# Control of the band gap of GaSe (R3m) through the biaxial strain in the (0001) plane

At which biaxial strain in the (0001) plane does the band gap of GaSe (R3m) come to 0.96 eV, within 0.03 eV? We answered this with optB88-vdW calculations in SIESTA. Only -2, -1, 0 and +1 % are available as settings for the runs.

We started at -1 %. This gives 0.74 eV. This is too low. To find the direction, we made a second run at 0 %, which gives 0.50 eV. From a straight line through the last two results, the target lies at about -1.9 %. At -2 %, the closest setting, the value is 0.97 eV. This lies within the tolerance, which ends the search after three runs.